We search 15 crystals that contain phosphorus for a density of 3.871 g/cm³, allowing 0.400 g/cm³. The candidates are calculated one after another with PBEsol, using CP2K 2026.2.

For all candidates, the mean atomic mass is known in advance:

```
candidate        structure  mean atomic mass (u)
SrRh2P2             I4/mmm                 71.08
WP                wurtzite                107.41
AlIn5As3P3            P3m1                 76.56
MgIn4P4O             P-43m                 62.35
CaAuP         half-Heusler                 89.34
GaSbAsP                R3m                 74.34
K4CdP2                R-3m                 47.25
Al2In2SbAsP2            Pm                 67.78
Al3Ga2InP6              Cm                 43.42
AlGaInP3              P3m1                 50.74
SrZn2P2              P-3m1                 56.07
Zn3P2                P-3m1                 51.62
NbSiP               P4/nmm                 50.66
LuPt4P2           P4_2/mnm                145.32
AlP            zinc blende                 28.98
```

In crystals that contain phosphorus, as earlier results show, the density is mostly higher where the mean atomic mass is higher. This points to which candidate to take. First, MgIn4P4O is calculated. The result is 4.999 g/cm³. Since the value is too high, we choose Zn3P2, whose mean atomic mass is lower, at 51.62 u. Its result is 5.244 g/cm³. The result for Zn3P2 moved away from the target, against the rule of thumb, so the mean atomic mass is not all that counts. The search continues. To bring the value down, we pick a crystal whose mean atomic mass is lower: Al3Ga2InP6, at 43.42 u. The result is 3.372 g/cm³. A straight line through the last two results puts the target at a mean atomic mass of about 45.61 u. Among the remaining candidates, K4CdP2 comes nearest, with 47.25 u, and gives 2.206 g/cm³. Contrary to expectation, the result for K4CdP2 lies further from the target. The mean atomic mass is only a rough guide, and we continue. Since the value is too low, we choose AlGaInP3, whose mean atomic mass is higher, at 50.74 u. Its result is 3.791 g/cm³. Since this result lies within the tolerance, this crystal is the one sought.